The aim here is to find the pressure at which the maximum zone-centre phonon frequency without LO shift of LiCuS (half-Heusler) reaches 417.95 cm⁻¹, to within 4.00 cm⁻¹. This was done with calculations using PBEsol in the unnamed plane-wave code. In practice, runs were possible at the following settings and no others: 0, 4, 8 and 12 GPa.

The first run, at 0 GPa, gives 388.14 cm⁻¹.

The first run used the setting at one end of the available range, and the value it gave was too low. This meant that only the settings on one side of it were left to try, so the next run used 4 GPa, which gave 417.79 cm⁻¹. As this falls within the tolerance, no further runs were needed.